The question considered here is which strain along [11-20] under uniaxial stress brings the uniaxial stress of CoCu (WC type) to 1.2 GPa, to within 0.3 GPa. It is answered by calculations in UPET 0.3.1 with PET-OMat-S. Runs were possible at -1.6, -0.8, +0.8 and +1.6 % only, and the discussion below is confined to these settings.

At +1.6 %, the initial calculation yields a value of 2.6 GPa. At +0.8 %, the calculation gives 1.4 GPa. This setting was selected because the preceding value was too high and because more stretching needs more tensile stress. This is sufficiently close to the target value of 1.2 GPa, and the search ends here.